### Crystals that contain fluorine: screening for a target density

Among 10 crystals that contain fluorine, we look for a density of 3.9 g/cm³ within 0.1 g/cm³, running PBEsol calculations in VASP for one candidate at a time. Below, we list the mean atomic mass of each candidate, available before the search.

| candidate | structure | mean atomic mass (u) |
|---|---|---|
| SrTlF3 | cubic perovskite | 70 |
| KF | CsCl type | 29 |
| LiHF2 | C2/m | 11 |
| MgGaF5 | Immm | 27 |
| Na2GaTlF6 | Fm-3m | 43 |
| BaMgAsF | P4/nmm | 64 |
| KMgF3 | cubic perovskite | 24 |
| KFeF3 | cubic perovskite | 30 |
| Na2ZnF4 | I-4 | 27 |
| H4NF | P6_3mc | 6 |

Earlier results for crystals that contain fluorine show that those with a higher mean atomic mass mostly have a higher density, and this guides the choice. Our first calculation, for MgGaF5, yields a density of 3.6 g/cm³. Too low. We therefore turn to KFeF3, whose mean atomic mass is higher at 30 u, and obtain 3.7 g/cm³. To bring the value up, we take BaMgAsF, a crystal with a higher mean atomic mass of 64 u. The result is 4.6 g/cm³. A linear estimate from the last two results suggests a mean atomic mass of roughly 38 u. The closest remaining candidate is Na2GaTlF6, with 43 u, whose calculation yielded 4.2 g/cm³. The search ends without a match. The results so far and the rule that guides the search place the wanted crystal at a mean atomic mass between 30 u and 43 u, but none of the untried candidates falls in that range. The closest result is that of KFeF3, at 3.7 g/cm³.